We look for the biaxial strain in the (111) plane at which Ba2ZrPbO6 (Fm-3m) has a strain normal to the plane of -0.56 %, within 0.10 %, and run r2SCAN calculations in VASP 6.6.1 to find it. We can run the calculations only at -1.5, -0.75, +0.75 and +1.5 %.

We start at +1.5 % and get -1.08 %. The current value is too low. Physics tells us that a crystal that is stretched in a plane usually gets thinner across it. On that basis we pick -0.75 % next and get 0.58 %.

A straight line through the last two points meets the target at roughly +0.80 %. At +0.75 %, the nearest setting, we get -0.55 %. This lies within the tolerance, so the search stops here after three runs.